At which biaxial strain in the (110) plane does the strain normal to the plane of RbCl (CsCl type) come to -1.7 %, within 0.2 %? Calculations with PBEsol in Quantum ESPRESSO answer this. Runs are possible at -2.4, -1.2, +1.2 and +2.4 % and at no other setting.

The search begins at -1.2 %. The result is 0.9 %. The value so far is too high. Since a crystal that is stretched in a plane usually gets thinner across it, the next run moves to +2.4 %, which gives -1.8 %. This meets the tolerance, and no further runs are needed. An interpolation between the runs gives about +2.27 % as the setting for exactly -1.7 %.